A search over share of Ir replaced by Pt for a target lattice parameter c of AgIr (WC type)

This section searches for the share of Ir replaced by Pt that brings the lattice parameter c of AgIr (WC type) to 4.7934 Å, within 0.0030 Å. All runs use PET-OMat-S in UPET. The calculations are possible at 0, 25, 50, 75 and 100 % and at no other setting.

We begin with a run at 0 %, which gives 4.8602 Å. I start at one end of the range, and the result is too high. This leaves settings on one side only. With 25 %, the value becomes 4.8467 Å. We are moving the right way but have not yet reached the target, so we continue to 50 % and obtain 4.8271 Å. The last two runs suggest, by a straight line, that the target lies at about 93 %. We therefore run at 100 %, the closest available choice, and get 4.7914 Å. The result falls within the tolerance, so no further run is needed.